## Searching crystals of space group F-43m for a target transverse speed of sound

This entry identifies which of 9 crystals of space group F-43m has a transverse speed of sound of 1.78 km/s, within 0.10 km/s. It calculates the transverse speed of sound for one candidate at a time with PBE in Quantum ESPRESSO. For each candidate, the mean nearest-neighbour distance is already known from earlier calculations:

| candidate | mean nearest-neighbour distance (Å) |
|---|---|
| KAgSnF6 | 2.1793 |
| TiSiO4 | 1.6621 |
| MgGa4CdO8 | 2.0307 |
| GeSnO4 | 1.7694 |
| CsKGaAgF6 | 2.2311 |
| CsRbSnBr6 | 2.9401 |
| ZrSiO4 | 1.6884 |
| CsRbHfCl6 | 2.7506 |
| Be5Pd | 2.2350 |

Earlier results for crystals of space group F-43m show that those with a larger mean nearest-neighbour distance mostly have a lower transverse speed of sound. This guides the choice of candidates. Starting with CsRbHfCl6, the search obtains 1.16 km/s. The result falls short of the target. The search moves to a smaller mean nearest-neighbour distance and takes CsKGaAgF6 (2.2311 Å), which gives 1.42 km/s. The value is too low, so KAgSnF6, with a smaller mean nearest-neighbour distance of 2.1793 Å, comes next and gives 1.47 km/s. That is too low, so the next candidate has a smaller mean nearest-neighbour distance: MgGa4CdO8, with a mean nearest-neighbour distance of 2.0307 Å. It gives 3.30 km/s. The search ends without a match. The results so far and the rule that guides the search place the wanted crystal at a mean nearest-neighbour distance between 2.0307 Å and 2.1793 Å, but no untried candidate falls in that range. The closest result belongs to KAgSnF6, at 1.47 km/s.